The aim here is to find the strain along [1-100] under uniaxial stress at which the volume per atom of Sc3InN4 (R-3m) reaches 11.577 Å³, to within 0.010 Å³. This was done with calculations using WC in SIESTA. For this part of the report, the only settings that could be modelled were -1.5, -0.75, 0, +0.75 and +1.5 %.

I started at 0 %, which gives 11.632 Å³.
It is known that stretching a crystal usually gives it more volume. As the result up to this point was too high, this pointed towards -0.75 %, which gave 11.581 Å³.
As this falls within the tolerance, no further runs were needed.